## Sheets that contain sulfur: looking for a chosen interlayer binding energy

The aim is to find, among 12 sheets that contain sulfur, one whose interlayer binding energy is 0.16 J/m² to within 0.01 J/m². Each candidate is calculated in turn with PET-MAD-S 1.6+D3(BJ), using UPET 0.3.1.

Below is the layer spacing of each candidate, as found in earlier calculations.

| candidate | form | layer spacing (Å) |
|---|---|---|
| BiSbS3 | turned 180°, S over S | 10.101 |
| MoS2 | turned 180°, S over Mo | 6.163 |
| GaInS2 | turned 180°, S over Ga | 7.972 |
| Bi2S3 | parallel, S over S | 10.194 |
| Bi2Te2S | parallel, Te over S | 10.141 |
| In2SeS | turned 180°, Se over In | 8.310 |
| As2Te2S | parallel, Te over As | 9.812 |
| PtS2 | parallel, S over Pt | 5.328 |
| WS2 | parallel, S over S | 6.631 |
| ZrSeS | turned 180°, S over S | 6.066 |
| HfS2 | turned 180°, S over S | 6.382 |
| GaSbSe2S | turned 180°, Se over S | 9.935 |

In earlier results for sheets that contain sulfur, the ones whose layer spacing is larger mostly have an interlayer binding energy that is lower, so the layer spacing is a useful guide here. The search begins with As2Te2S. Its interlayer binding energy is 0.35 J/m². Being too high, this points towards a larger layer spacing. The candidate Bi2S3, with a layer spacing of 10.194 Å, gives 0.16 J/m². That fits the target of 0.16 J/m², so this crystal is the answer.